The density of states near the Fermi level of 12 crystals that contain lanthanum is calculated one candidate after another with PBE in VASP 6.6.1, until one is within 0.03 states/eV per atom of 1.34 states/eV per atom. For each candidate, the volume per atom is already known from earlier calculations and is shown in the table.

```
candidate	volume per atom (Å³)
LaCrAsO (P4/nmm)	18.6
La2CdSn (Amm2)	32.5
YbLaTi2O6 (P4/mmm)	11.9
LaRh2B2C (I4/mmm)	13.1
La2InCu (P4/mmm)	27.7
La2GaAgSb4 (P-4m2)	27.4
LaFeAsO (P4/nmm)	17.4
LaFeO3 (cubic perovskite)	11.6
LaRu2SbO6 (R3)	12.4
LaPrAl2Si2 (Imm2)	22.4
LaFe3Sn2 (P6/mmm)	19.5
LaGa2FePt (I-4m2)	19.2
```

The choice was guided by earlier results for crystals that contain lanthanum, in which a larger volume per atom mostly comes with a higher density of states near the Fermi level.

Starting with LaFeO3, the calculated density of states near the Fermi level is 0.49 states/eV per atom.

The result is too low, so a crystal with a larger volume per atom is chosen next: La2GaAgSb4, with 27.4 Å³. It gives 0.42 states/eV per atom.

This result for La2GaAgSb4 does not follow the rule of thumb, as it is further from the target. Other factors besides volume per atom must matter. Because the result is too low, La2CdSn is calculated next, as its volume per atom of 32.5 Å³ is larger. It gives 1.34 states/eV per atom.

With this result the search is complete: this crystal is the one required.